Among 12 crystals that contain tungsten, the workflow seeks one with a minimum direct gap within 0.1 eV of 1.6 eV, calculating the minimum direct gap with vdW-DF-cx in SIESTA for one candidate at a time.

The table lists the volume per atom for each candidate, taken from earlier calculations.

| candidate | structure | volume per atom (Å³) |
|---|---|---|
| WMoSe4 | P-6m2 | 20.699 |
| WMoTe4 | P-3m1 | 25.399 |
| Li2WSnO6 | R3 | 10.699 |
| WO3 | ReO3 type | 13.912 |
| Li2HfWO6 | R3 | 10.774 |
| WO3 | P6/mmm | 15.168 |
| W4Te3S5 | Pm | 20.554 |
| Li2TiWO6 | R3 | 10.138 |
| WSeS | Cm | 19.146 |
| ZnWO4 | P2/c | 11.098 |
| WMo3Se2S6 | Pmm2 | 18.400 |
| WMoS4 | P-3m1 | 17.712 |

In earlier results on crystals that contain tungsten, volumes per atom and minimum direct gaps mostly move in opposite directions, a larger volume per atom going with a smaller minimum direct gap. The search relies on this.

The search starts with WMo3Se2S6, whose minimum direct gap comes out as 1.3 eV. The result lies below the target, so the search moves to a smaller volume per atom. WMoS4, at 17.712 Å³, gives 1.5 eV. This is the crystal being looked for. The search ends after two runs.